The following runs, performed with PBEsol in SIESTA, seek the biaxial strain in the (0001) plane that brings the density of GaAgO2 (R-3m) to 6.93 g/cm³, with a tolerance of 0.01 g/cm³. Calculations are available only at the following settings: 0, +0.75, +1.5 and +2.25 %.

The search begins at 0 %, where the result is 7.18 g/cm³.

So far the result is too high. It is known that stretching a crystal usually lowers its density. The search therefore moves to +0.75 %, which yields 7.09 g/cm³.

The straight line defined by the last two runs meets the target at approximately +2.08 %. The next run is therefore made at +2.25 %, the nearest available setting, giving 6.93 g/cm³.

The deviation from the target is within the tolerance, and the search stops here.

The runs described above are listed below in the order in which they were carried out.

```
strain (%)  density (g/cm³)
0                      7.18
0.75                   7.09
2.25                   6.93
```